At which pressure does the change in volume per atom of KCaNbWO6 (F-43m) come to -4.7 %, within 0.2 %? We answer this with PBE calculations in Quantum ESPRESSO 7.5. Calculations are available only at 2.5, 5, 7.5 and 10 GPa.

At 2.5 GPa, the first calculation yields -1.3 %. The first run sat at the edge of the available settings and exceeded the target. The search therefore moved inward to 5 GPa, where the result was -2.5 %. Drawing a straight line through the last two results gives about 9.6 GPa for the target. At 10 GPa, the nearest setting available, the result is -4.6 %. This result lies within the tolerance, which ends the search after three runs.

The runs described above are listed below in the order in which they were made.

| pressure (GPa) | change in volume (%) |
|---|---|
| 2.5 | -1.3 |
| 5 | -2.5 |
| 10 | -4.6 |